Picking a candidate from crystals with the wurtzite structure with a given minimum direct gap

To find which of 11 crystals with the wurtzite structure has a minimum direct gap of 5.6 eV within 0.1 eV, I calculated the minimum direct gap for one candidate at a time with B3LYP in VASP. The crystal structures were relaxed beforehand with PBEsol, not with the method used for these values.

The table below gives the known mean atomic mass of each candidate.

| candidate | mean atomic mass (u) |
|---|---|
| CdTe | 120.00 |
| MgO | 20.15 |
| MgSe | 51.64 |
| ZnO | 40.69 |
| AlN | 20.49 |
| ZnTe | 96.49 |
| GaN | 41.87 |
| CdSe | 95.69 |
| BAs | 42.87 |
| MgTe | 75.95 |
| BP | 20.89 |

What helps in picking candidates is that, for crystals with the wurtzite structure, earlier results mostly pair a higher mean atomic mass with a smaller minimum direct gap.

First up is GaN, with a minimum direct gap of 3.6 eV. We are below the target, so I chose MgO, which has a lower mean atomic mass (20.15 u). The calculation gives 5.6 eV. So this crystal is the one, found after two runs.